The candidates are 15 films that contain tin. The goal is an ionisation energy of 8.579 eV, within 0.200 eV. We calculate the ionisation energy of one candidate after another, with HSE06@PBE in GPAW. All structures had been relaxed with LDA first. That is a different method from the one used here.

We already have the band gap of each candidate from earlier calculations. They are listed below.

```
candidate,crystal structure,film,band gap (eV)
SnSiO4(100),P-42_1m,8.9 Å,3.79
SiGeSnN4(010),P2_1/m,4.7 Å,1.06
GeSnTe2(010),Cm,6.4 Å,0.56
Ba2SnO4(001),I4/mmm,6.6 Å,3.83
ZnSnO3(001),C2/m,17.4 Å,3.14
MgSn2Br6(10-10),P-31m,18.2 Å,2.64
NaSnP(11-20),P6_3mc,7.7 Å,1.65
SiSn(0001),R-3m,"20.6 Å, H-capped",1.13
SnPbTe2(11-20),R-3m,8.9 Å,0.92
HfSnO4(100),Cmmm,6.7 Å,3.51
MgCd2Sn3O9(0001),–,"15 Å, Mg at the surface",3.30
MgSnTeS(11-20),R3m,18.3 Å,0.81
ZrSnS4(110),Imma,5.1 Å,1.91
ZnCd2Sn3O9(0001),–,"15 Å, Zn at the surface",3.22
SnO2(100),I4_1/amd,4.0 Å,3.57
```

Earlier results for films that contain tin help here. In these, the ionisation energy is mostly higher when the band gap is larger. First candidate: SiSn(0001). Result: 4.772 eV. That is too low. So a crystal with a larger band gap is next: SnO2(100), with 3.57 eV. It gives 8.690 eV. SnO2(100) gives 8.690 eV, within the tolerance. Done after two runs.